### Crystals that contain zinc: picking one by its density

Among 11 crystals that contain zinc, we want the one that reaches a density of 7.43 g/cm³, within 0.20 g/cm³. We compute the density with MACE-MPA-0 in MACE, one crystal after another.

For each candidate, the mean atomic mass is already known. Here it is:

| candidate | mean atomic mass (u) |
|---|---|
| Zn2CdCuO4 (P3m1) | 46 |
| Mn6ZnHgCN (P4/mmm) | 62 |
| MgZnRh4O8 (F-43m) | 45 |
| ZnCd3O4 (Cmmm) | 58 |
| Ca4Mg7Zn (Amm2) | 33 |
| ZnSiH2O4 (Pm) | 20 |
| ZnCr2O4 (spinel) | 33 |
| Sc2ZnS4 (spinel) | 41 |
| ZnGeB4 (Pmmm) | 30 |
| ZnAlNi6C2 (P4/mmm) | 47 |
| Zn4Cd3CuO8 (Cm) | 49 |

Earlier results for crystals that contain zinc show that those with a higher mean atomic mass mostly have a higher density. We use that to pick which candidate to try.

The first candidate is Sc2ZnS4, which gives 3.21 g/cm³. Since we're below the target, we try Mn6ZnHgCN, with its higher mean atomic mass of 62 u. It gives 8.51 g/cm³. A straight line through the last two results puts the target at a mean atomic mass of about 58 u. Of the crystals left, ZnCd3O4 comes nearest, at 58 u, and gives 7.57 g/cm³. This crystal fits 7.43 g/cm³, and the search ends here after three runs.